Among 14 crystals that contain lithium, a crystal with a minimum optical phonon frequency of 36 cm⁻¹, within 8 cm⁻¹, was sought. Candidates were calculated one after another using optB88-vdW in CP2K.

Values of mean atomic mass, available in advance for all candidates, are listed here.

```
candidate,mean atomic mass (u)
Li2GaInS4 (I-4),40.8
LiH (P6_3/mmc),4.0
Li2AlPt (F-43m),59.0
LiRh2As (Heusler),71.9
Li2BrCl (P3m1),32.3
LiAlS2 (R-3m),24.5
LiCoO2 (R-3m),24.5
LiAu2 (CdI2 type),133.6
LiGaS2 (I-42d),35.2
LiCuBrCl (P3m1),46.5
Li3NbS4 (P-43m),30.2
Li3Sb (P6_3/mmc),35.6
Li2AlAg (F-43m),37.2
LiAgCl2 (R3m),46.4
```

The choice was guided by earlier results for crystals that contain lithium: in most of them, a higher mean atomic mass came with a lower minimum optical phonon frequency.

The first calculation, for LiCoO2, gave 244 cm⁻¹.

The result was above the target, so the next candidate had a higher mean atomic mass. This was LiRh2As (71.9 u), which gave 159 cm⁻¹.

Since the last result exceeded the target, LiAu2 was tried next, as its mean atomic mass of 133.6 u was higher. It gave 33 cm⁻¹.

Its result lay close enough to the target of 36 cm⁻¹, so this was the crystal that was looked for.